**Finding the biaxial strain in the (001) plane for a target minimum direct gap in TiO2 (rutile)**

This search concerns TiO2 (rutile) and its minimum direct gap. The target is 3.209 eV, with a tolerance of 0.004 eV. The setting to vary is the biaxial strain in the (001) plane, and the runs use G0W0@PBE in ABINIT. Before these calculations, the structures were relaxed with another method. That method was PBEsol. The available settings are limited to 0, +1.2, +2.4 and +3.6 %.

A first calculation at 0 % yields 3.198 eV. The first run was made at a setting at one end of the range, and its value was too low, so only settings on one side remain. The next run therefore uses +2.4 %, which gives 3.235 eV. By a linear estimate, the target lies at about +0.7 %. We take the nearest available setting, +1.2 %. The result is 3.208 eV. The result lies within the tolerance. The search took three runs in total.

Here is the complete list of runs described above. They appear in the order in which they were carried out.

```
strain (%)  minimum direct gap (eV)
0                             3.198
2.4                           3.235
1.2                           3.208
```